Among 11 crystals of space group Cmmm, I searched for one with a shear modulus within 5.00 GPa of 71.94 GPa, calculating the candidates one at a time with PET-MAD-S 1.6 in UPET 0.3.1. For each candidate, the volume per atom is already known from earlier calculations. I collect these values in the following table.

| candidate | volume per atom (Å³) |
|---|---|
| Zr2NbRuN4 | 11.190 |
| Sc7InN8 | 11.437 |
| W3MoSi8 | 13.313 |
| NbMo | 16.824 |
| W2MoS9 | 27.259 |
| HfTa2C3 | 11.482 |
| W2MoS6O3 | 22.347 |
| InSbS2O2 | 17.391 |
| Li2YTe2F | 26.841 |
| Cd2SnF6 | 14.007 |
| HfTiW2O8 | 11.331 |

For crystals of space group Cmmm, earlier results indicate that a larger volume per atom mostly goes with a smaller value of shear modulus, and I chose the candidates with this in mind.

The first candidate is Li2YTe2F, and its shear modulus comes out as 23.88 GPa.

Since the result is too low, the next candidate has a smaller volume per atom. I chose W2MoS6O3 (22.347 Å³), which gives 63.25 GPa.

The result lies below the target, so the next candidate was InSbS2O2, with a smaller volume per atom of 17.391 Å³. Its result is 40.49 GPa.

Against the rule of thumb, InSbS2O2 took the result further from the target. The volume per atom alone does not decide the outcome, and the search goes on. Since the result is too low, the next candidate has a smaller volume per atom. I chose Cd2SnF6 (14.007 Å³), which gives 27.79 GPa.

Here the result for Cd2SnF6 went against the rule of thumb, away from the target. Since the volume per atom does not settle it, the search continues. Since the result is too low, the next candidate has a smaller volume per atom. I chose Zr2NbRuN4 (11.190 Å³), which gives 70.29 GPa.

I therefore take this crystal as the answer to the search, after five runs in total.